We seek the share of Si replaced by Sn at which Si3Ge3N8 (R-3m) attains a formation energy of −0.193 eV/atom, within 0.030 eV/atom, using PBEsol calculations in VASP 6.6.1. Calculations are, however, available only at 0, 33.3, 66.7 and 100 %, so the answer must be drawn from these settings alone.

Starting at 100 %, one obtains −0.013 eV/atom. At the extreme setting tried first, the value came out too high. This leaves only the settings on one side of it, and of these 33.3 % is the next to be tried, yielding −0.304 eV/atom. Taking the last two results to lie on a straight line gives an estimate of about 59 %, and the run is made at the nearest available setting, 66.7 %. It gives −0.209 eV/atom. This agrees with the target of −0.193 eV/atom to within the tolerance, and the search ends after three runs.